Effect of biaxial strain in the (100) plane on the density of HfTi3O8 (Cmmm)

Calculations with SevenNet-l3i5+D3(BJ) in SevenNet were run to find the biaxial strain in the (100) plane that brings the density of HfTi3O8 (Cmmm) to 5.855 g/cm³, within 0.030 g/cm³. Only the following settings are available for the runs: -3, -1.5, 0, +1.5 and +3 %.

The search begins at −1.5 %, which gives 5.790 g/cm³.

It is known that stretching a crystal usually lowers its density. As the current value is too low, the next setting is −3 %, and it gives 5.930 g/cm³. Although 5.855 g/cm³ lies between the results for −3 % and −1.5 %, two neighbouring settings, neither is within the tolerance, and the search stops without a match. The nearer is −1.5 %, giving 5.790 g/cm³. Linear interpolation between them reaches the target at about −2.2 %.